The question is which share of O replaced by Cl brings the lattice parameter c of SiGe2SnO8 (C2/m) to 4.578 Å, within 0.020 Å. Calculations with PET-OMat-S+D3(BJ) in UPET answer it. Runs are possible only at 0, 4.17, 6.25 and 12.5 %.

The search starts at 0 %. The result is 4.512 Å. The first setting lay at the edge of the range. The resulting value was too low. The search could only continue in one direction. It continued with 6.25 %. The value there is 4.642 Å. A straight line through the last two runs reaches the target near 3.2 %. The nearest available setting is 4.17 %. It gives 4.568 Å. This is within the tolerance. The search ends.